## Strain along [100] under uniaxial stress required for a target uniaxial stress of SiGeO4 (P2_1/c)

The strain along [100] under uniaxial stress is sought at which SiGeO4 (P2_1/c) has a uniaxial stress of -1.6 GPa within 0.3 GPa. Each run is a PBE calculation in ABINIT. Calculations are available only at -1, -0.5, +0.5 and +1 %.

Starting at -1 % gives -3.2 GPa. Because more stretching needs more tensile stress, a value that is too low calls for a move to +0.5 %. That setting gives 1.5 GPa. A linear estimate from the last two runs puts the target near -0.49 %. The closest setting available is -0.5 %, which gives -1.6 GPa. With -1.6 GPa at -0.5 %, the target is reached after three runs.